We ask at which pressure the maximum zone-centre phonon frequency without LO shift of Al5InN6 (P3m1) reaches 903.6 cm⁻¹, within 4.0 cm⁻¹, and answer this with PBEsol calculations in VASP. It should be kept in mind that the calculations were restricted to 0, 5, 10, 15 and 20 GPa.

At 0 GPa, the initial run returns 838.3 cm⁻¹.

With the extreme setting already giving too low a value, the search can only proceed in one direction. The next run therefore uses 10 GPa, and the value it gives is 883.0 cm⁻¹.

The last two runs, joined by a straight line, point to roughly 14.6 GPa. At 15 GPa, the closest setting available, the value is 903.0 cm⁻¹.

With the result now inside the tolerance, the search ends. It required three runs in all.